Tuning the share of Sb replaced by P to reach a chosen formation energy for Al3Ga2Sb3As2 (Cm)

The exercise asked at which share of Sb replaced by P the formation energy of Al3Ga2Sb3As2 (Cm) reached -0.3514 eV/atom, within 0.0100 eV/atom. Calculations with PET-OMAD-S in UPET were used to answer it. Only 0, 33.3, 66.7 and 100 % were open to calculation, so the answer had to be chosen from among these values.

The search started with a run at 0 %, which gave -0.1985 eV/atom. With the first run at the end of the available range and its result too high, every remaining candidate lay on one side. We took 33.3 % next and obtained -0.2617 eV/atom.

A straight line through the last two runs reached the target at about 81 %. The nearest available setting was 66.7 %, which gave -0.3481 eV/atom. The value was within the tolerance of the target, which ended the search.